**Tuning the shortest interatomic distance of Sc (hcp) by uniaxial strain along z**

We search for the uniaxial strain along z at which the shortest interatomic distance of Sc (hcp) reaches 3.136 Å within 0.003 Å, computing each run with PBEsol in the unnamed plane-wave code. The setup permits runs at -2, -1.5, -1, 0 and +0.5 %. No intermediate or further settings enter the calculation.

The first run, at 0 %, gives 3.177 Å. The current value is too high. Since stretching a crystal usually moves its atoms apart, the search moves to -1 %, which gives 3.156 Å. The last two runs define a line that meets the target at roughly -1.95 %. We take the nearest setting, -2 %, and get 3.136 Å. This is close enough to the target of 3.136 Å, and the protocol ends after three runs.